At which biaxial strain in the (0001) plane does Ga3Sb2As (P3m1) have a strain normal to the plane of -0.395 %? A deviation of up to 0.080 % is accepted. The search uses PBEsol calculations run in GPAW. The set of accessible settings is limited to -1.5, -0.75, +0.75 and +1.5 %.

Run 1: -1.5 %. Result: 0.781 %. The last result was too high. It follows from physics that a crystal that is stretched in a plane usually gets thinner across it. The search accordingly proceeds to -0.75 %. The run gives 0.387 %.

Drawing a straight line through the last two runs puts the target at about +0.74 %. The run is made at +0.75 %, as close as possible. It gives -0.389 %. The target of -0.395 % is met within the tolerance. The search stops here.